How I found the strain along [010] under uniaxial stress for a chosen uniaxial stress in ZrNiPt2Ge4 (Pm)

I searched for the strain along [010] under uniaxial stress at which the uniaxial stress of ZrNiPt2Ge4 (Pm) comes to 1.5 GPa, with a tolerance of 0.2 GPa, running PBE in CP2K. Keep in mind that I can only compute at -2, -1, +1 and +2 %.

I started at -2 % and got -1.6 GPa. At this point the value is too low. Since more stretching needs more tensile stress, I moved to +1 %, which gave 0.8 GPa. Linearly, the last two runs point to about +1.9 %. I used +2 %, the nearest available setting, which comes out at 1.5 GPa. Since this is within the tolerance, I ended the search here.